Target density of MgZnO2 (P3m1) and the corresponding biaxial strain in the (0001) plane

A density of 4.458 g/cm³, within 0.010 g/cm³, was sought for MgZnO2 (P3m1) by varying the biaxial strain in the (0001) plane. All runs were performed with PBEsol in VASP. Only the values -3.6, -2.4, -1.2 and 0 % can be sampled in the calculations.

The first run, at 0 %, gave 4.252 g/cm³.

The result up to this point was too low. This, together with the fact that stretching a crystal usually lowers its density, led to −1.2 % being calculated next, and 4.317 g/cm³ was obtained.

By a linear estimate, the target is reached at about −3.8 %. The run at the nearest setting, −3.6 %, yielded 4.455 g/cm³.

The value agrees with the target of 4.458 g/cm³ within the tolerance, and the search was therefore stopped after three runs.